For 11 crystals of space group P2/m that contain molybdenum, the longitudinal speed of sound is calculated with PET-OMAD-S in UPET 0.3.1, candidate by candidate, until one reaches 5.10 km/s within 0.10 km/s. Values of the volume per atom, known from earlier calculations, are available for every candidate:

| candidate | volume per atom (Å³) |
|---|---|
| TiMo7 | 15.3 |
| ScTaMo2 | 16.8 |
| TiMo2N3 | 9.7 |
| AgMo3 | 15.6 |
| TaMo3N4 | 10.0 |
| NbVMo2 | 15.2 |
| TaWMo2 | 15.9 |
| NbWMo2 | 15.9 |
| TiNbMo2 | 15.8 |
| WMo3N4 | 9.8 |
| NbMo3 | 15.8 |

The choice of candidate follows a trend from earlier results for crystals of space group P2/m that contain molybdenum: where the volume per atom is larger, the longitudinal speed of sound is mostly lower.

First calculated is TiNbMo2. Its longitudinal speed of sound comes out as 5.36 km/s.

With the value too high, ScTaMo2 follows, with a larger volume per atom of 16.8 Å³. It yields 4.79 km/s.

Since the value is below the target, a crystal with a smaller volume per atom is chosen next. This is TaWMo2, at 15.9 Å³, and it gives 5.04 km/s.

This crystal meets the target of 5.10 km/s, found after three runs.